Using r2SCAN in VASP 6.6.1, we calculated the minimum direct gap of one candidate at a time, looking among 9 crystals of space group C2/c for a value of 3.52 eV within 0.20 eV. We took the crystal structures as previously relaxed with PBEsol.

The mean atomic mass of each candidate was already known and was listed in the table below.

```
candidate	mean atomic mass (u)
Li2CO3	12
AlCuW2O8	49
RbLiF2	33
KFeSe2	63
Mg2Te3O8	43
FeP4	36
In2O3	56
SnO2	50
LaB3O6	27
```

Among crystals of space group C2/c, earlier results showed that the minimum direct gap was mostly smaller where the mean atomic mass was higher. The search followed this trend.

Starting with LaB3O6, we found a minimum direct gap of 5.70 eV.

Since the last result was too high, a candidate with a higher mean atomic mass was taken. For Mg2Te3O8 (43 u), 3.88 eV was obtained.

Treating the last two results as lying on a straight line suggested a mean atomic mass of about 46 u, so AlCuW2O8, with 49 u, was calculated next, yielding 1.08 eV.

The search was closed after three runs. Based on what had been computed and on the rule that steered the choice of candidates, a mean atomic mass between 43 u and 49 u was expected for the wanted crystal. No untried candidate fell between those bounds. The result nearest to the goal was 3.88 eV, obtained for Mg2Te3O8.